For AlIn (R-3m), the question was at which pressure its Fermi velocity would equal 14.026 ×10⁵ m/s, within 0.040 ×10⁵ m/s. It was answered with RPBE calculations run in SIESTA. The structures used here had first been relaxed with PBEsol. The settings open to the runs were limited to 0, 2, 4 and 8 GPa.

The first calculation was done at 0 GPa and gave 13.750 ×10⁵ m/s. Starting from an extreme setting gave a value that was too low. With every remaining setting on one side, 2 GPa was tried next, and the result was 14.000 ×10⁵ m/s. Since this lay within the tolerance, the search was complete.